Which of 12 crystals that contain lead has a Debye temperature of 351.60 K, within 10.00 K, was determined by calculating the Debye temperature of the candidates one by one with PET-MAD-S 1.6 in UPET. The following table gives the known mean atomic mass for each candidate.

```
candidate    structure  mean atomic mass (u)
HgPbTe2         P4/mmm                 165.7
LiCuHgPbTe4        I-4                 123.6
Nb2PbO6          P-31m                  54.3
Si3Pb3N8          R-3m                  58.4
PbSeO3          P2_1/m                  66.8
Pb4Se3S           Pmmm                 137.2
CdSnPbTe3         P3m1                 136.9
Hg3PbS4          P-43m                 117.2
PdPb4             Ccce                 187.0
Nb6InPb           Pm-3                 109.9
CuPbPF          P4/mmm                  80.2
WPbO4         I4_1/amd                  75.8
```

Earlier results for crystals that contain lead show that those with a higher mean atomic mass mostly have a lower Debye temperature. This trend was used to guide the choice of candidates. The first candidate was CdSnPbTe3, for which a Debye temperature of 161.36 K was obtained. As the value was too low, PbSeO3 was taken next because of its lower mean atomic mass of 66.8 u. A value of 191.21 K was obtained. Since the value fell short of the target, Nb2PbO6, with a lower mean atomic mass of 54.3 u, was calculated next, yielding 353.05 K. Agreement within the tolerance was thereby obtained, and the search among the crystals was ended after three runs.